At which pressure does the minimum direct gap of H4CN2O (P-42_1m) reach 6.97 eV, within 0.01 eV? We answer this with calculations using HSE06+D3 in VASP. The available settings are 0, 2, 4 and 6 GPa, and runs can only be done at these values.

At 0 GPa, the first calculation gives 6.69 eV.

Here is what we know so far: the first run used the end of the range, and its value is too low. The remaining settings all lie on one side of it. Trying 4 GPa next, we get 6.93 eV.

Good direction, but not enough. We try 6 GPa, further on, which gives 6.99 eV.

Between 4 GPa and 6 GPa there are no other settings to try, and the target of 6.97 eV falls between their results. Neither result is within the tolerance, though. The best we have is 6 GPa, at 6.99 eV. A straight-line estimate puts the target at about 5.3 GPa.